Calculations with PBEsol in GPAW 26.7.0 are used to find the thickness of a hydrogen-capped film with (111) faces at which the band gap of C (diamond) equals 2.850 eV within 0.020 eV. The available settings are 4.1, 8.2, 12.3 and 16.4 Å. No other setting can be run.

A first run at 4.1 Å yields 3.031 eV. The search began at the limit of the available settings, and the result there was too high. With only one direction left open, the next run took 8.2 Å and returned 2.840 eV. That result is within the tolerance, and the search stops after two runs.